### Crystals of space group I4/mmm that contain germanium: screening by shear modulus

This section searches 14 crystals of space group I4/mmm that contain germanium for one whose shear modulus is 75.81 GPa, within 2.00 GPa. Each candidate is calculated separately with MACE-MPA-0 in MACE. For each candidate, the formation energy has been determined in earlier calculations:

| candidate | formation energy (eV/atom) |
|---|---|
| TiVGe | −0.572 |
| Ni3Pt5Si8Ge8 | −0.333 |
| AlNi12SiGe2 | −0.356 |
| TiTaGe | −0.467 |
| Sc2Ga4FeGe2 | −0.448 |
| Co2Si2Ge | −0.109 |
| Fe12Pt2SiGe | −0.115 |
| Ni3PtSi4Ge4 | −0.282 |
| NbGe2 | −0.297 |
| Sc2Al4FeGe2 | −0.543 |
| Sc2FeGe2Sn4 | −0.155 |
| Sc2Zn4FeGe2 | −0.288 |
| HoOs2Ge2 | −0.385 |
| Mg8Si2GeSn | −0.167 |

The choice was guided by a trend found in earlier results for crystals of space group I4/mmm that contain germanium: where the formation energy is higher, the shear modulus is mostly lower.

Starting with TiTaGe, the calculated value is 43.18 GPa. Since the result is too low, TiVGe is chosen next for its lower formation energy of −0.572 eV/atom. Its calculated value is 76.82 GPa. This crystal is therefore the one sought.